With SevenNet-l3i5 in SevenNet, the elastic constant C12 of 8 crystals of space group I-4m2 that contain phosphorus is calculated in turn to find one within 0.50 GPa of 27.85 GPa. The formation energy of the candidates, taken from earlier calculations, is listed below.

```
candidate    formation energy (eV/atom)
Ti4PC                           −0.6130
Al5In2P7                        −0.5204
Al3As2P                         −0.5518
In3AsP2                         −0.2300
Al3Ga2In2P7                     −0.4589
Al3P2N                          −0.6931
In3SbP2                         −0.1677
In3As2P                         −0.2332
```

In earlier results for crystals of space group I-4m2 that contain phosphorus, formation energy and elastic constant C12 mostly move in opposite directions, a higher formation energy coming with lower values of elastic constant C12. The next candidate is chosen accordingly. The first result, for In3SbP2, is 24.18 GPa. That is too low, so a crystal with a lower formation energy comes next: In3AsP2, with −0.2300 eV/atom. It gives 27.44 GPa. After two runs, In3AsP2 reaches the target with 27.44 GPa.